Calculations with r2SCAN in VASP tell us at which pressure the net spin moment per atom of MnCoSb2As2 (Pm) equals 0.327 μB within 0.003 μB. A relaxation with PBE precedes these calculations and supplies the structures. The available runs use 0, 4, 8, 12 and 16 GPa, and nothing lies in between.

The first run, at 0 GPa, gives 0.411 μB. The search starts at the end of the available range, but the value there is too high. As a result, every remaining candidate lies on one side, and 8 GPa comes next. It yields 0.321 μB. Since the results at 0 GPa and 8 GPa bracket the target, we try 4 GPa, which lies between them, and obtain 0.334 μB. Between 4 GPa and 8 GPa, which sit next to each other among the settings, the result crosses 0.327 μB. Neither value lies within the tolerance, so the search ends without a match. 8 GPa gives the nearest result, 0.321 μB. Interpolating linearly, the target falls at about 6.2 GPa.